The task is to find a crystal with a longitudinal speed of sound of 3.03 km/s among 11 crystals of three elements. A result within 0.10 km/s counts. We run rSCAN in GPAW, one candidate at a time.

Each candidate's volume per atom is known from earlier calculations. The table lists them.

| candidate | structure | volume per atom (Å³) |
|---|---|---|
| NaLiS | half-Heusler | 19.7 |
| LiZnAs | half-Heusler | 17.2 |
| TiNiGe | half-Heusler | 14.7 |
| Al4AsP3 | I-42m | 21.0 |
| LiZnP | half-Heusler | 15.5 |
| TiPdGe | half-Heusler | 17.2 |
| Sr3PbO | Pm-3m | 27.7 |
| RbKTe | half-Heusler | 48.9 |
| TiNiSn | half-Heusler | 17.1 |
| NaLi3I4 | Pm-3m | 29.2 |
| CsLiSe | P4/nmm | 29.3 |

We can use a trend seen in crystals of three elements. Those with a larger volume per atom mostly have a lower longitudinal speed of sound.

Candidate one is TiNiSn, with a result of 5.74 km/s.

Too high, so the next pick has a larger volume per atom. That is NaLi3I4, at 29.2 Å³, and it comes out at 3.03 km/s.

That is our crystal. In total we made two runs.